### Finding the biaxial strain in the (010) plane at which LuVIn (Fmm2) has the required in-plane stress

At which biaxial strain in the (010) plane does the in-plane stress of LuVIn (Fmm2) reach -1.798 GPa, within 0.200 GPa? This is answered with MACE-MPA-0 calculations in MACE. Calculations can be carried out only at the following settings: -1.5, -0.75, +0.75 and +1.5 %.

A first run at -0.75 % yields -0.917 GPa. It is known that more stretching needs more tensile stress. With the current value too high, the search moves to -1.5 %, and the run returns -1.832 GPa. This meets the target of -1.798 GPa within the tolerance, and no further runs are needed after two runs. For exactly -1.798 GPa, interpolation between runs gives about -1.472 %.